An elastic constant C33 of 210.0 GPa, to within 10.0 GPa, is sought among 10 crystals of space group P4/mmm. One candidate at a time is calculated with r2SCAN in the unnamed plane-wave code.

The mean nearest-neighbour distance of each candidate is known from earlier calculations and is listed in the following table.

```
candidate  mean nearest-neighbour distance (Å)
NiIr3                                     2.61
Ti2AlCu                                   2.72
AgPt                                      2.77
HfTiB2                                    2.34
CuSnPF                                    2.24
Nb3Al5                                    2.80
Ti4CN3                                    2.11
YScN2                                     2.35
CoRuMo2                                   2.64
Al2CuIr                                   2.57
```

In earlier results for crystals of space group P4/mmm, the mean nearest-neighbour distance and the elastic constant C33 mostly change in opposite directions: a larger mean nearest-neighbour distance is accompanied by a lower elastic constant C33. The choice of candidates follows this trend.

The search is begun with CuSnPF, for which 313.2 GPa is obtained. The value exceeds the target. Next, YScN2 is chosen for its larger mean nearest-neighbour distance (2.35 Å), and 372.2 GPa is obtained. For YScN2, the rule of thumb fails, as the result departs from the target. Other factors besides the mean nearest-neighbour distance must play a part, and the search proceeds. As the value lies above the target, CoRuMo2 is selected, having a larger mean nearest-neighbour distance of 2.64 Å. It gives 426.8 GPa. Contrary to the rule of thumb, the result for CoRuMo2 moved away from the target. The mean nearest-neighbour distance is therefore not a sufficient guide, and the search is continued. Since the result is too high, a larger mean nearest-neighbour distance is required. The candidate Nb3Al5 (2.80 Å) gives 214.3 GPa. This is the crystal that was sought, and the search ends after four runs.